Matching a target band gap within a set of crystals that contain arsenic

We want to find, among 12 crystals that contain arsenic, one with a band gap of 1.679 eV (within 0.040 eV). Each candidate is calculated in turn using G0W0@PBE in VASP 6.6.1. Before these calculations, the structures had been relaxed with a different method, PBE.

Each candidate's mean atomic mass is known beforehand and shown below.

```
candidate      structure  mean atomic mass (u)
Al3InAs2P2            Pm                 50.94
BaPbAsBr            Pmm2                124.84
Al5Sb2As3             C2                 60.32
LiAsO2              R-3m                 28.46
Ga2AsP              P3m1                 61.34
BaNbAsO6            P312                 44.57
LiMgAs      half-Heusler                 35.39
Al4As3P              R3m                 45.46
Ga6As5P               Cm                 68.66
B4SbAs2P            Pmm2                 43.23
Al3SbAs2           I-4m2                 58.76
Al3SbAsP              Cm                 51.43
```

For crystals that contain arsenic, earlier results show that those with a higher mean atomic mass mostly have a smaller band gap. That helps decide which candidate to try next.

1. For the first calculation I took Al3SbAsP. The result is 1.617 eV.
2. That falls short, so the next candidate is Al3InAs2P2, with a lower mean atomic mass of 50.94 u. Its result is 1.661 eV.

This crystal matches the target within tolerance, which ends the search.